### In search of the right strain along [010] under uniaxial stress: the density of WMo (Imma)

Calculations with PBEsol, performed in CP2K, are used to locate the strain along [010] under uniaxial stress at which WMo (Imma) has a density of 15.01 g/cm³, within 0.01 g/cm³. Within this study, a crystal can be computed at -2.4, -1.2, 0, +1.2 and +2.4 % only.

The first run, at 0 %, gives 14.88 g/cm³.

It is well established that stretching a crystal usually lowers its density. As the current result was too low, the setting -1.2 % was the sensible next choice, and it returned 14.95 g/cm³.

A straight line through the previous two results meets the target at approximately -2.2 %. Running at the nearest available setting, -2.4 %, gives 15.01 g/cm³.

This meets the target within the tolerance, and three runs were needed in all.